Using VASP 6.6.1 with PBEsol, a series of runs for Al4CuRh (P4/mmm) was made to locate the pressure that gives a lattice parameter a of 4.180 Å to within 0.008 Å. At 0, 3, 6, 9 and 12 GPa, and at no other setting, runs could be performed.

The search begins at 0 GPa, where the result is 4.246 Å. It is known that pressure usually shortens the lattice parameters. With the current value too high, 3 GPa is chosen next and yields 4.197 Å. The last step went in the right direction but not far enough, so the next run is at 9 GPa, which gives 4.119 Å. As 3 GPa and 9 GPa give results on either side of the target, the search continues at 6 GPa, which lies between them. The value there is 4.155 Å. For the neighbouring settings 3 GPa and 6 GPa, the results lie on either side of 4.180 Å, yet neither is close enough. The search therefore ends without a match. The nearest result, 4.197 Å, belongs to 3 GPa, and a linear estimate puts the target at about 4.2 GPa.

The table below collects every run from the preceding text, in the order of execution.

| pressure (GPa) | a (Å) |
|---|---|
| 0 | 4.246 |
| 3 | 4.197 |
| 9 | 4.119 |
| 6 | 4.155 |